The task is to find, among 9 crystals that contain gallium, one whose estimated Vickers hardness is 9.9 GPa to within 0.2 GPa. Each candidate is calculated separately with PET-OMAD-S in UPET. The formation energy of the candidates, from earlier calculations, is as follows.

<table>
<tr><th>candidate</th><th>structure</th><th>formation energy (eV/atom)</th></tr>
<tr><td>GaIn4As5</td><td>I-4m2</td><td>−0.208</td></tr>
<tr><td>Ga3InB2Sb6</td><td>P3m1</td><td>0.220</td></tr>
<tr><td>GaIn3As2P2</td><td>R3m</td><td>−0.207</td></tr>
<tr><td>Al2GaPN2</td><td>P3m1</td><td>−0.640</td></tr>
<tr><td>Ga3In2P5</td><td>R3m</td><td>−0.291</td></tr>
<tr><td>GaBP2</td><td>P3m1</td><td>−0.164</td></tr>
<tr><td>Al6GaBAs8</td><td>P-42m</td><td>−0.304</td></tr>
<tr><td>GaIn4Sb5</td><td>I-4m2</td><td>−0.077</td></tr>
<tr><td>AlGa2In2SbAs4</td><td>Cm</td><td>−0.236</td></tr>
</table>

The choice is guided by earlier results for crystals that contain gallium, in which a higher formation energy mostly comes with a lower estimated Vickers hardness. Our first choice is AlGa2In2SbAs4, and its estimated Vickers hardness is 4.3 GPa. The result is below the target. We therefore turn to a crystal with a lower formation energy, namely Al2GaPN2 (−0.640 eV/atom), and obtain 9.8 GPa. Since this result lies within the tolerance, this crystal is the one sought.